Screening crystals that contain molybdenum for a chosen elastic constant C44

I searched 10 crystals that contain molybdenum for one with an elastic constant C44 of 98 GPa, allowing 5 GPa either way. The elastic constant C44 of each candidate came from a separate PET-MAD-S 1.6 calculation in UPET.

The table below lists the formation energy for each candidate, as known from earlier calculations.

```
candidate           formation energy (eV/atom)
NbV2Mo2C5 (I4/mmm)                       -0.31
MoSiAs (P4/nmm)                          -0.30
Nb7Mo (Pm-3)                              0.03
ZrMoSi2 (R-3m)                           -0.28
NbMoCN (R3m)                             -0.57
NbPtMo2 (P4_2/mmc)                       -0.23
TiMoN2 (P-3m1)                           -1.15
Ta3WMo4N4 (P4mm)                         -0.71
TiMo3CN3 (P3m1)                          -0.74
Al7Mo (Pm-3)                             -0.13
```

A helpful pattern from earlier work on crystals that contain molybdenum is that those with a higher formation energy mostly have a lower elastic constant C44. We can use that to decide which candidate to try.

I started with Ta3WMo4N4, which gives 128 GPa.

That is too high, so the next candidate should have a higher formation energy: NbMoCN, with a formation energy of -0.57 eV/atom. It gives 100 GPa.

This crystal is the answer, since its result is within the tolerance of the target.